What pressure brings the lattice parameter b of W3MoS8 (Imm2) to 23.86 Å? We accept anything within 0.08 Å and find it with r2SCAN+D3(BJ) calculations in VASP. Keep in mind that runs are possible only at 0, 2, 4 and 8 GPa, and at no other setting.

The first run is at 0 GPa, and it gives 24.75 Å. The value so far is too high. We know that pressure usually shortens the lattice parameters, so the next setting should be on the side this points to. That is 4 GPa, and it gives 23.71 Å. The target lies between the results at 0 GPa and 4 GPa, so we try 2 GPa, which sits between them. It gives 24.12 Å. The settings 2 GPa and 4 GPa are next to each other, and the target of 23.86 Å falls between their results. Neither is close enough. The better of the two is 4 GPa, giving 23.71 Å. If we join the two results with a straight line, it reaches the target at about 3.3 GPa.

Laid out in order, the runs look like this.

| pressure (GPa) | b (Å) |
|---|---|
| 0 | 24.75 |
| 4 | 23.71 |
| 2 | 24.12 |